## A search among crystals that contain bromine for a chosen elastic constant C13

We look among 11 crystals that contain bromine for one with an elastic constant C13 of 38.24 GPa, within 1.00 GPa. The elastic constant C13 is calculated with PBEsol in GPAW, one candidate after another. As a starting point, earlier calculations supply the formation energy of each candidate, summarised below.

| candidate | structure | formation energy (eV/atom) |
|---|---|---|
| Cs2TeBr3Cl3 | R3m | -1.3379 |
| MgSn2Br6 | P-31m | -1.0952 |
| Ag3IBr2 | I4/mmm | -0.3463 |
| KSn2AsBr2 | P-6m2 | -0.7800 |
| Mg2BrCl3 | P-6m2 | -1.6475 |
| Tl3Br2Cl | P-6m2 | -0.8899 |
| Ca2AsBr | R-3m | -1.6164 |
| Cs2Mg2I3Br3 | P-6m2 | -1.6453 |
| Cu2BrCl | P3m1 | -0.3688 |
| KTlBr2 | P-3m1 | -1.3515 |
| RbZnBr3 | P6_3/mmc | -1.3485 |

Earlier results for crystals that contain bromine show that those with a higher formation energy mostly have a higher elastic constant C13. We use this to guide the choice among the candidates.

Our first calculation is for Tl3Br2Cl, and the result is 20.61 GPa. This is too low, so the next candidate should have a higher formation energy. We take Ag3IBr2, with a formation energy of -0.3463 eV/atom, and obtain 37.80 GPa. This value lies within the tolerance of the target, so this crystal is the one we were looking for.